At what thickness of a film with (010) faces does HfTa3 (Cmmm) arrive at a density of states near the Fermi level of 1.542 states/eV per atom, give or take 0.008 states/eV per atom? The search below answers this with PBEsol calculations in VASP 6.6.1. Runs are available at 4.7, 7.1, 9.5 and 11.8 Å and at no other settings.

The search begins at 11.8 Å, where the result is 1.442 states/eV per atom. The search began at the edge of the range, where the result turned out too low. That narrowed the options to settings on one side only, and the following run, with 7.1 Å, gives 1.563 states/eV per atom.

With the target caught between 7.1 Å and 11.8 Å, a run at 9.5 Å is the natural next step. It yields 1.542 states/eV per atom. This result is close enough to the target of 1.542 states/eV per atom, and the search stops.

Here is the full set of runs, in the order in which they were performed.

```
thickness (Å)  DOS within 0.2 eV of the Fermi level (states/eV per atom)
11.8                                                               1.442
7.1                                                                1.563
9.5                                                                1.542
```